### Setting the mean nearest-neighbour distance of NbN (WC type) by biaxial strain in the (10-10) plane

For NbN (WC type), which biaxial strain in the (10-10) plane gives a mean nearest-neighbour distance of 2.2095 Å within 0.0030 Å? Calculations with PET-OMat-S in UPET 0.3.1 answer this. Results can be obtained only for -3.6, -2.4, -1.2 and 0 %.

First run, at 0 %: 2.2470 Å. The last result was too high. The next step follows because stretching a crystal usually moves its atoms apart. It is -1.2 %, which gives 2.2281 Å. A linear estimate puts the target near -2.4 %. The run at -2.4 %, the nearest available, gives 2.2107 Å. This is within the tolerance. The search ends after three runs.